We seek the strain along the line at right angles to a shortest lattice vector under uniaxial stress at which the minimum direct gap of MoTe2 (single layer) equals 1.153 eV to within 0.006 eV. The calculations use PBEsol as implemented in VASP 6.6.1. Runs are limited to -1.6, -0.8, 0, +0.8 and +1.6 %, and no intermediate settings are available.

A first calculation is made at 0 % and gives 1.206 eV. This is too high, and a single run does not show which way to go, so a second run is made at -0.8 %. It gives 1.235 eV. From the last two runs, a linear estimate puts the target at roughly +1.46 %. The run at +1.6 %, the nearest available setting, gives 1.153 eV. This lies within the tolerance, and the search is complete after three runs in total.

The table below gives the complete set of runs described here, in chronological order.

| strain (%) | minimum direct gap (eV) |
|---|---|
| 0 | 1.206 |
| -0.8 | 1.235 |
| 1.6 | 1.153 |